Target: a volume per atom of 13.73 Å³ for MnPdGe (P-62m), within 0.02 Å³. Variable: share of Ge replaced by Si. Method: LDA in VASP 6.6.1. The available settings are limited to 0, 33.3, 66.7 and 100 %.

The first run, at 66.7 %, gives 13.43 Å³.

This is below the target. To find which way to go, a second run follows at 100 %. It gives 13.17 Å³.

The last two runs, joined by a straight line, put the target near 28 %. The run at 33.3 %, the closest setting available, gives 13.67 Å³.

The step was in the right direction but too small. At 0 %, further along, the result is 13.72 Å³.

The target is 13.73 Å³, and this result is within tolerance. The search ends after four runs.